Finding a match for a specified effective hole mass among crystals of three elements

To find a crystal among 14 crystals of three elements whose effective hole mass equals 1.305 mₑ within 0.040 mₑ, we calculated the effective hole mass candidate by candidate using PBE+D3(BJ) in Quantum ESPRESSO. The geometries underlying these results were relaxed with PBEsol in a preceding step. The candidates and their band gap, taken from earlier calculations, are summarised in the following table.

| candidate | structure | band gap (eV) |
|---|---|---|
| CdPbSe2 | Pmn2_1 | 0.7 |
| Be4Te3Se | P-43m | 1.9 |
| SiSnS4 | I-4 | 2.2 |
| Si3GeO8 | P2/m | 3.9 |
| Mg3Zn2O5 | I4/mmm | 2.2 |
| Al2AsP | R3m | 1.4 |
| GaInO3 | R3c | 1.8 |
| B2PN | P-4m2 | 0.4 |
| Al3As2P | P3m1 | 1.4 |
| Si3GeO8 | C2/m | 3.9 |
| CuAg3S2 | Ibam | 0.8 |
| MgHgSe2 | P3m1 | 0.3 |
| Al2InP3 | P3m1 | 1.3 |
| MgHgS2 | P3m1 | 0.8 |

Since earlier results for crystals of three elements show that a larger effective hole mass is mostly found where the band gap is larger, the search was directed accordingly.

For the first candidate, Al2AsP, we obtain an effective hole mass of 0.284 mₑ. This is below the target, so we turned to a crystal with a larger band gap, namely Si3GeO8 (C2/m) (3.9 eV), which gives 1.284 mₑ. The crystal thus meets the target of 1.305 mₑ within the tolerance and is the one the search was aimed at.